Which of the films with (11-20) faces comes closest to the wanted surface energy

Which of 12 films with (11-20) faces has a surface energy of 0.712 J/m², within 0.060 J/m²? The surface energy is calculated with PET-OMat-S in UPET, one candidate at a time.

The table lists the mean nearest-neighbour distance of each candidate, taken from earlier calculations.

```
candidate           crystal structure   film  mean nearest-neighbour distance (Å)
AlGaInSb3(11-20)                 P3m1  6.6 Å                                 2.72
ZrHfC2(11-20)                    R-3m  4.9 Å                                 2.25
Fe2TeSe(11-20)                   R-3m  5.5 Å                                 2.43
PtTeSe(11-20)                    P3m1  3.9 Å                                 2.47
ScCuTe2(11-20)                   P3m1  6.4 Å                                 2.65
TaAlSiC(11-20)                    R3m  4.6 Å                                 2.18
Zr2Al(11-20)                 P6_3/mmc  7.3 Å                                 2.86
Mg2Zn2HgTe5(11-20)                R3m  6.8 Å                                 2.70
ZnCdSe2(11-20)                    R3m  6.2 Å                                 2.49
Al5Sb4As(11-20)                   R3m  8.6 Å                                 2.62
AlInP2(11-20)                     R3m  6.0 Å                                 2.40
CaHfPN(11-20)                     R3m  7.0 Å                                 2.25
```

Earlier results for films with (11-20) faces show that those with a larger mean nearest-neighbour distance mostly have a lower surface energy. This guides the choice.

Starting with AlGaInSb3(11-20), the result is 0.432 J/m². This is too low, so a crystal with a smaller mean nearest-neighbour distance is next: Al5Sb4As(11-20), with 2.62 Å. It gives 0.529 J/m². A straight line through the two most recent points reaches the target at a mean nearest-neighbour distance of roughly 2.43 Å. The nearest candidate left is Fe2TeSe(11-20), at 2.43 Å, and its result is 0.490 J/m². The rule of thumb fails for Fe2TeSe(11-20), whose result moved away from the target. The mean nearest-neighbour distance is therefore only a partial guide, and the search continues. To raise the value, a candidate with a smaller mean nearest-neighbour distance is taken: AlInP2(11-20), at 2.40 Å. The result is 0.725 J/m². The target was 0.712 J/m². This crystal meets it within the tolerance, so the search stops here.